Which of 9 crystals of three elements has an effective hole mass of 1.01 mₑ, within 0.03 mₑ? To find out, the effective hole mass is calculated with GLLB-SC in GPAW for one candidate at a time. The atomic positions and cell shapes had already been relaxed with r2SCAN+D3(BJ) before the present calculations. For each candidate, the minimum direct gap is already known from earlier calculations, and we list it below.

```
candidate	minimum direct gap (eV)
ZnSn5O6 (Pmm2)	1.806
Bi3SbTe6 (Pm)	0.798
MgH2O2 (P-3m1)	8.366
W2Se3S (C2/m)	1.819
Sn2Se3S (P-3m1)	1.711
HfSn4Se10 (P-3m1)	1.565
BiSbTe3 (C2/m)	0.594
HgSnSe2 (R3m)	0.792
Ga2SeS (P3m1)	2.253
```

For crystals of three elements, earlier results indicate that the effective hole mass is mostly larger where the minimum direct gap is larger. The choice of candidates follows this trend. Starting with HgSnSe2, we obtain an effective hole mass of 0.35 mₑ. To raise the value, the next candidate is Ga2SeS, with a larger minimum direct gap, namely 2.253 eV. Its result is 0.43 mₑ. The result lies below the target, and we therefore turn to a crystal with a larger minimum direct gap: MgH2O2, whose minimum direct gap is 8.366 eV. It gives 1.77 mₑ. The outcome of this search is negative. Judging from the values already obtained and from the rule that guided the choice of candidates, the crystal sought would have a minimum direct gap somewhere between 2.253 eV and 8.366 eV. Among the candidates not yet tried, there is none in this range. The closest value we obtained was 0.43 mₑ, for Ga2SeS.